## A target estimated Vickers hardness among crystals that contain gallium

An estimated Vickers hardness of 17 GPa, within 1 GPa, is the target for a search among 11 crystals that contain gallium. Each candidate is calculated in turn with LDA in VASP.

For each candidate, the formation energy has been obtained in earlier calculations. The values are as follows.

```
candidate           formation energy (eV/atom)
GaN (zinc blende)                      −0.8060
Ga2InN3 (P3m1)                         −0.5294
GaBSbP (P3m1)                          −0.0191
Ga2SbAs (P-4m2)                        −0.1843
Ga2In2SbAs3 (Amm2)                     −0.1808
Ga3AsP2 (I-4m2)                        −0.3766
AlGa3P2N2 (Cmm2)                       −0.4965
Al2GaIn3N6 (P31m)                      −0.7145
AlGaIn2Sb4 (P-4m2)                     −0.0940
GaIn2P3 (Imm2)                         −0.2713
Ga3As2P (P3m1)                         −0.3431
```

The choice is guided by earlier results for crystals that contain gallium, in which a higher formation energy mostly came with a lower estimated Vickers hardness.

For AlGa3P2N2, the first candidate, an estimated Vickers hardness of 10 GPa is obtained.

A lower formation energy is sought because the last value is too low. The candidate GaN (−0.8060 eV/atom) is taken and gives 17 GPa.

The crystal sought is thereby found, and no further candidates are examined.